Here I determine the share of Mg replaced by Cu at which MgO (rock salt) reaches a density of states near the Fermi level of 0.75 states/eV per atom, within 0.03 states/eV per atom, by calculation with PBEsol+D3 in GPAW 26.7.0. All structures were first relaxed with r2SCAN, and I used them as they were. Runs are only possible at 25, 50, 75 and 100 %.

A first run at 50 % yields 0.34 states/eV per atom. Too low. I need a second run to see which way to move, and at 100 % I obtain 0.73 states/eV per atom. I am now within the tolerance of the target and stop after two runs.